**How to tune the density of Co3NiSi4 (R3) through the pressure**

Here we search for the pressure that gives Co3NiSi4 (R3) a density of 6.86 g/cm³, to within 0.01 g/cm³. The calculations are done with PBEsol, using VASP. To answer this, we work with a short list of settings: 0, 1.5, 3 and 6 GPa. No other settings can be used for the runs.

Our first calculation is at 0 GPa, and the result is 6.77 g/cm³.

The value so far is too low. We know that pressure raises the density, so the next setting should lie on the side this points to. We try 3 GPa, which gives 6.86 g/cm³.

This is close enough to the target of 6.86 g/cm³, so the search ends after two runs.